### Finding the biaxial strain in the (11-20) plane at which ZnS (P6_3mc) reaches a target mean nearest-neighbour distance

At which biaxial strain in the (11-20) plane does the mean nearest-neighbour distance of ZnS (P6_3mc) come to 2.3307 Å, within 0.0010 Å? This was determined from vdW-DF-C09 calculations in SIESTA. Only the settings -0.8, 0, +0.8 and +1.6 % are accessible in the present set of runs.

Our initial setting of 0 % gives 2.3409 Å. At this stage the result was too high. It is known that stretching a crystal usually moves its atoms apart, so -0.8 % was chosen next, giving 2.3305 Å. Since this result is within the tolerance, no further runs were needed. In total, the search took two runs.